**Finding the biaxial strain in the (0001) plane that gives Ge2Bi2Te5 (R3m) the volume per atom I want**

Which biaxial strain in the (0001) plane brings the volume per atom of Ge2Bi2Te5 (R3m) to 32.381 Å³, within 0.040 Å³, can be answered with rev-vdW-DF2 calculations in VASP 6.6.1, and that is what was done here. Only 0, +0.75, +1.5 and +2.25 % are available as settings for the runs.

A first calculation at +2.25 % comes out at 32.640 Å³.

Because stretching a crystal usually gives it more volume, a result that is too high points toward +1.5 %. Running that setting gives 32.381 Å³.

That meets the target: at +1.5 % the value is 32.381 Å³, after two runs in total.